At which biaxial strain in the (11-20) plane does the density of TiNbVN3 (P3m1) reach 6.603 g/cm³, within 0.010 g/cm³? To answer this, we ran CHGNet 0.3.0 calculations in the chgnet package. Runs exist for -1.6, -0.8, 0, +0.8 and +1.6 % and for no other settings.

At 0 %, the first result is 6.545 g/cm³. So far the result is too low. We know that stretching a crystal usually lowers its density, so the search moves to -1.6 %. That run gives 6.639 g/cm³.

Drawing a straight line through the last two results puts the target near -0.99 %. The nearest setting we can use is -0.8 %, with a result of 6.596 g/cm³. This lands within the tolerance around the target of 6.603 g/cm³, so no further runs are needed.